Finding the strain along [0001] under uniaxial stress that gives WSiC2 (R3m) a chosen mean nearest-neighbour distance

At which strain along [0001] under uniaxial stress does the mean nearest-neighbour distance of WSiC2 (R3m) reach 1.9282 Å, within 0.0006 Å? Calculations with PBEsol in GPAW answer this. The available settings are limited to 0, +0.75, +1.5 and +2.25 %.

At +2.25 %, the first calculation gives 1.9389 Å.

So far the value is too high. It is known that stretching a crystal usually moves its atoms apart. This points to +0.75 % as the next setting. The result is 1.9316 Å.

Joined by a straight line, the last two runs reach the target at about +0.05 %. So the next run is at 0 %, the nearest setting available. It gives 1.9279 Å.

This is within the tolerance of the target. The search ends with three runs in total.